Finding a suitable formation energy among crystals of space group Pmm2 that contain tellurium

I wanted to find out which of 10 crystals of space group Pmm2 that contain tellurium had a formation energy of −0.12 eV/atom, within 0.01 eV/atom. The candidates were calculated one at a time with rev-vdW-DF2 in Quantum ESPRESSO 7.5.

For all candidates, the mean atomic mass was already available, as shown in the table.

| candidate | mean atomic mass (u) |
|---|---|
| TiTaMo2Te8 | 120.1 |
| TiPtMo2Te8 | 121.3 |
| NbW2MoTe8 | 131.4 |
| TiReMo2Te8 | 120.6 |
| Ta3MoTe2Se6 | 114.0 |
| WMo3Te6Se2 | 116.3 |
| W2Te3Se | 138.2 |
| TiWMo2Te8 | 120.4 |
| WMoTe3Se | 123.6 |
| NbW3Te8 | 138.8 |

The choice was guided by earlier results for crystals of space group Pmm2 that contain tellurium, in which a higher mean atomic mass was mostly found together with a higher formation energy.

I started with TiReMo2Te8, which gave −0.24 eV/atom. Since the result was below the target, I moved to a higher mean atomic mass and took NbW2MoTe8 (131.4 u). This gave −0.17 eV/atom. Because the result was too low, the search turned to a higher mean atomic mass. W2Te3Se, with a mean atomic mass of 138.2 u, gave −0.17 eV/atom. This was too low, so a crystal with a higher mean atomic mass was chosen next: NbW3Te8, whose mean atomic mass was 138.8 u. It gave −0.12 eV/atom. This crystal was therefore the one sought, found after four runs.